We want to find, among 13 crystals that contain lanthanum, one with a formation energy of -1.06 eV/atom (within 0.10 eV/atom). Each candidate is calculated in turn using r2SCAN in the unnamed plane-wave code.

Here is the mean nearest-neighbour distance for each candidate, taken from earlier calculations:

<table>
<tr><th>candidate</th><th>mean nearest-neighbour distance (Å)</th></tr>
<tr><td>LaScPb (I4/mmm)</td><td>3.212</td></tr>
<tr><td>LaMnPO (P4/nmm)</td><td>2.408</td></tr>
<tr><td>LaYAl2O6 (P-3m1)</td><td>1.943</td></tr>
<tr><td>La2O3 (P-3m1)</td><td>2.438</td></tr>
<tr><td>La3Au3As4 (I-43d)</td><td>2.825</td></tr>
<tr><td>SrLa4PbO8 (Amm2)</td><td>2.401</td></tr>
<tr><td>LaAlSi (P-6m2)</td><td>2.735</td></tr>
<tr><td>LaCdNiSi (Cmmm)</td><td>2.577</td></tr>
<tr><td>LaScAlGaO6 (R3)</td><td>1.985</td></tr>
<tr><td>La2RuSbO6 (Fm-3m)</td><td>2.170</td></tr>
<tr><td>KLaHf2O6 (Fm-3m)</td><td>2.225</td></tr>
<tr><td>La2CuPd (P4/mmm)</td><td>3.164</td></tr>
<tr><td>LaNbInC (P6_3mc)</td><td>2.525</td></tr>
</table>

In crystals that contain lanthanum, the mean nearest-neighbour distance and formation energy have tended to move together in earlier results: a larger mean nearest-neighbour distance mostly means a higher formation energy. That guides the search. First up is La2CuPd, and its formation energy is -0.44 eV/atom. Since the result is too high, I moved to a crystal with a smaller mean nearest-neighbour distance, namely La3Au3As4 (2.825 Å), which gives -1.07 eV/atom. This crystal matches the target within tolerance, which ends the search.